Goal for AlH3 (R-3c): find the biaxial strain in the (0001) plane at which its maximum zone-centre phonon frequency without LO shift reaches 1979 cm⁻¹, within 1 cm⁻¹. We calculate this with PBE in ABINIT. The available settings are limited to -2.4, -1.6, -0.8 and 0 %, and the answer must be sought among these.

Run 1 at 0 % gives 1983 cm⁻¹. Since the first run already used an extreme setting and its value was too high, the search can only move one way. -1.6 % is next and gives 1976 cm⁻¹. A straight line through the last two runs hits the target at about -0.91 %. The nearest available setting is -0.8 %, which gives 1979 cm⁻¹. That is within the tolerance, so the search stops here after three runs.

To keep track, the runs just described are listed here in the order they were made.

```json
[
  {"strain (%)": 0, "max. phonon at Γ, no LO shift (cm⁻¹)": 1983},
  {"strain (%)": -1.6, "max. phonon at Γ, no LO shift (cm⁻¹)": 1976},
  {"strain (%)": -0.8, "max. phonon at Γ, no LO shift (cm⁻¹)": 1979}
]
```